Goal: among 15 crystals that contain phosphorus, a crystal with a formation energy of −0.313 eV/atom (within 0.030 eV/atom). Each candidate was run singly with SevenNet-0 in SevenNet. The table below records the volume per atom of the candidates, taken from earlier calculations.

| candidate | structure | volume per atom (Å³) |
|---|---|---|
| Al3GaIn2P6 | P31m | 22.53 |
| In6Sb2AsP3 | Pm | 30.10 |
| Co2P | antifluorite | 11.53 |
| Rb3PBr6 | Fm-3m | 39.26 |
| La2Pd4As3P | Amm2 | 19.50 |
| Ga3Sb2P | P3m1 | 26.70 |
| In6SbAsP4 | Cm | 28.44 |
| In5SbP2N2 | R3m | 23.33 |
| AlIn4P5 | I-4 | 25.17 |
| Nb4BP2C | P-3m1 | 14.22 |
| Al5Ga3SbP7 | Cm | 21.72 |
| Ga6AsP5 | P3m1 | 21.30 |
| Li2TaNbP2I2 | P-6m2 | 19.79 |
| AlGaInP3 | P3m1 | 22.61 |
| AlIn3P4 | P-43m | 24.91 |

Earlier results for crystals that contain phosphorus showed that those with a larger volume per atom mostly had a higher formation energy. This guided the choice of candidates. The search began with Nb4BP2C. Result: −0.852 eV/atom. The last result was below the target. Next was AlIn3P4, chosen for its larger volume per atom of 24.91 Å³, and it gave −0.319 eV/atom. That matched the target of −0.313 eV/atom within the tolerance, and the search among crystals stopped here.